We determine, through calculations with PBEsol in Quantum ESPRESSO 7.5, the biaxial strain in the (0001) plane at which the mean nearest-neighbour distance of HfTiCd2O6 (R3) equals 2.0300 Å within 0.0010 Å. Runs were possible at -1, 0, +1 and +2 % and at no other settings, which limits the question to these points.

At 0 %, the initial run gives 2.0210 Å.

The value so far was too low. Because stretching a crystal usually moves its atoms apart, the next run used +2 %, which gave 2.0380 Å.

A straight line through the last two runs reaches the target at about +1.1 %. The nearest available setting is +1 %, which gives 2.0295 Å.

This lies within the tolerance, so the search ends here.